The aim is to find, among 11 crystals of space group Fm-3m, one with a Fermi velocity of 12.148 ×10⁵ m/s within 0.400 ×10⁵ m/s. Candidates are calculated one by one using SCAN in VASP.

For all candidates, the mean atomic mass is available in advance:

```
candidate	mean atomic mass (u)
Ni3Sn	74
Ag3Au	130
Cu3Sn	77
Li3Au	54
Fe3Si	49
GaFe3	59
Li3Cd	33
AlFe3	49
Ag3Sn	111
Li3La	40
Pd3Sn	109
```

The search draws on a trend seen in earlier results for crystals of space group Fm-3m, where a higher mean atomic mass mostly comes with a higher Fermi velocity. For the first candidate, AlFe3, the result is 2.869 ×10⁵ m/s. The last result is short of the target, so the search moves to Ag3Au, which has a higher mean atomic mass (130 u). It returns 12.993 ×10⁵ m/s. Too high. The next choice is Ag3Sn, whose mean atomic mass of 111 u is lower, and it yields 11.929 ×10⁵ m/s. As this falls within the tolerance, the search ends with this crystal after three runs.